Crystals of space group P-43m: screening for a given bulk modulus

Which of these 11 crystals of space group P-43m has a bulk modulus of 61.0 GPa, within 7.0 GPa? I calculated the bulk modulus with MACE-MPA-0+D3(BJ) in MACE, one candidate at a time. I collected the mean nearest-neighbour distance of the candidates from earlier calculations in this table:

| candidate | mean nearest-neighbour distance (Å) |
|---|---|
| Al4AsN3 | 1.9860 |
| Al4AsP3 | 2.3718 |
| Si3GeC4 | 1.9015 |
| NbAu3Se4 | 2.5605 |
| GaB3N4 | 1.6418 |
| GaIn3Sb4 | 2.7273 |
| In4Sb3P | 2.6780 |
| In4As3P | 2.6019 |
| Hf3TiO8 | 2.0014 |
| La4Pt4BiSb3 | 2.9143 |
| Ti4Co4Sb3As | 2.4773 |

Earlier results for crystals of space group P-43m show that those with a larger mean nearest-neighbour distance mostly have a lower bulk modulus. I used this to guide the choice. I began with Hf3TiO8 and got 231.0 GPa. Above the target, so I went to a larger mean nearest-neighbour distance. GaIn3Sb4 (2.7273 Å) gives 47.2 GPa. From a linear estimate over the last two runs, the mean nearest-neighbour distance should be about 2.6728 Å. The closest remaining candidate is In4Sb3P at 2.6780 Å, which gives 48.3 GPa. Too low. I moved to In4As3P, whose mean nearest-neighbour distance is smaller at 2.6019 Å, and got 61.8 GPa. This crystal fits the target within the tolerance, and I stopped the search after four runs.